Using Quantum ESPRESSO 7.5 with PBEsol, we search for the thickness of a film with (10-10) faces at which the density of states near the Fermi level of ScAuGe (P6_3mc) equals 1.2 states/eV per atom within 0.1 states/eV per atom. Calculations are possible at 3.7, 7.5, 11.2 and 14.9 Å, but not at any setting in between.

The first run, at 14.9 Å, gives 0.4 states/eV per atom.

At the extreme setting the value is too low. With no setting further out to try, the search has to continue on the opposite side, and 11.2 Å is the next candidate. Its result is 0.5 states/eV per atom.

We are getting closer but have not yet reached the target. A run further on, at 7.5 Å, gives 0.6 states/eV per atom.

The direction was right but the step too short, so we continue to 3.7 Å, which gives 1.2 states/eV per atom.

As this falls within the tolerance, we stop the search, having made four runs in total.

All of the runs mentioned in this section are set out in the table below, in order of when they were carried out.

```json
[
  {"thickness (Å)": 14.9, "DOS within 0.2 eV of the Fermi level (states/eV per atom)": 0.4},
  {"thickness (Å)": 11.2, "DOS within 0.2 eV of the Fermi level (states/eV per atom)": 0.5},
  {"thickness (Å)": 7.5, "DOS within 0.2 eV of the Fermi level (states/eV per atom)": 0.6},
  {"thickness (Å)": 3.7, "DOS within 0.2 eV of the Fermi level (states/eV per atom)": 1.2}
]
```